Using PBE+U in VASP, we calculate the formation energy of 10 crystals that contain arsenic one by one until one comes within 0.050 eV/atom of −2.084 eV/atom. The table below lists the volume per atom for each candidate, as found in earlier calculations.

```json
[
  {"candidate": "NiBiAsO5", "structure": "P-1", "volume per atom (Å³)": 13.65},
  {"candidate": "CaCr2As2O10", "structure": "Fddd", "volume per atom (Å³)": 12.24},
  {"candidate": "K3GdAs2S8", "structure": "C2/c", "volume per atom (Å³)": 29.39},
  {"candidate": "CdCoAs2O7", "structure": "C2/c", "volume per atom (Å³)": 15.65},
  {"candidate": "RbCoAs3O9", "structure": "P1", "volume per atom (Å³)": 16.15},
  {"candidate": "Eu2AuAsP", "structure": "Cmc2_1", "volume per atom (Å³)": 26.52},
  {"candidate": "CoAgAsO4", "structure": "P2_1/c", "volume per atom (Å³)": 15.82},
  {"candidate": "Fe2As2O7", "structure": "C2/m", "volume per atom (Å³)": 12.79},
  {"candidate": "Ca2Li5Eu2As5", "structure": "Cmcm", "volume per atom (Å³)": 22.03},
  {"candidate": "SrCoAsO5", "structure": "C2", "volume per atom (Å³)": 14.66}
]
```

For crystals that contain arsenic, earlier results suggest that the volume per atom and the formation energy tend to rise together: a larger volume per atom mostly means a higher formation energy. That guides which candidate to try.

1. The first candidate is NiBiAsO5, and its formation energy comes out as −1.653 eV/atom.
2. The result is above the target, so we move to a smaller volume per atom and try CaCr2As2O10, at 12.24 Å³. It gives −2.073 eV/atom.

This crystal meets the target of −2.084 eV/atom within the tolerance, and the search ends.